### Search over biaxial strain in the (001) plane for a chosen density in Ni2CuSn (Ama2)

The aim is to find the biaxial strain in the (001) plane at which the density of Ni2CuSn (Ama2) reaches 9.11 g/cm³, to within 0.01 g/cm³. The density is calculated with PBE in SIESTA. Calculations are available only at the following settings: -0.5, 0, +0.5 and +1 %.

The first setting tried is 0 %, and the value there is 9.15 g/cm³.

Because stretching a crystal usually lowers its density, a value that is too high points the search towards +0.5 %, where the result is 9.10 g/cm³.

The result agrees with the target of 9.11 g/cm³ within the tolerance, so the search stops here.

Between the runs, interpolation puts exactly 9.11 g/cm³ at about +0.400 %.